### Reaching a target basal-plane lattice thermal conductivity at 300 K in InSe (R3m) by varying the biaxial strain in the (0001) plane

The task is to find the biaxial strain in the (0001) plane that brings the basal-plane lattice thermal conductivity at 300 K of InSe (R3m) to 9.55 W/(m K), within 0.06 W/(m K). Each run is a PET-OMat-S+D3(BJ) calculation in UPET. Runs are available only at -3, -2, -1 and 0 %.

At −2 %, the first run yields 10.05 W/(m K).

We are above the target. To learn the direction, a second run is needed. At −3 % it gives 10.69 W/(m K).

Fitting a straight line to the last two runs gives about −1.2 %. So the next run is at −1 %. It gives 9.71 W/(m K).

Right direction, not yet far enough. The run at 0 % yields 9.41 W/(m K).

The target of 9.55 W/(m K) is bracketed by −1 % and 0 %. There is no setting between these two. Neither result is within the tolerance. We report 0 % as closest, with 9.41 W/(m K). A straight line between the two results hits the target at roughly −0.5 %.

The table lists every run described above, in the order in which it was made.

| strain (%) | basal-plane lattice thermal conductivity at 300 K (W/(m K)) |
|---|---|
| −2 | 10.05 |
| −3 | 10.69 |
| −1 | 9.71 |
| 0 | 9.41 |